Problem: at which pressure does the effective electron mass of BaCaTi2O6 (Pm) reach 0.62 mₑ, to within 0.01 mₑ? This is answered by calculations with PBEsol in GPAW 26.7.0. We may carry out runs at 0, 4, 8 and 12 GPa and at no intermediate or additional settings.

A first calculation at 0 GPa yields 0.66 mₑ. The first run, at the outermost setting, gave a value that is too high. With that, the search can only move in one direction. Next comes 4 GPa, with a result of 0.60 mₑ. Neither 0 GPa nor 4 GPa gives a result within the tolerance, although the target of 0.62 mₑ lies between them and no setting exists in between. The closest result is that of 4 GPa, namely 0.60 mₑ. A straight line through the two results meets the target at about 2.7 GPa.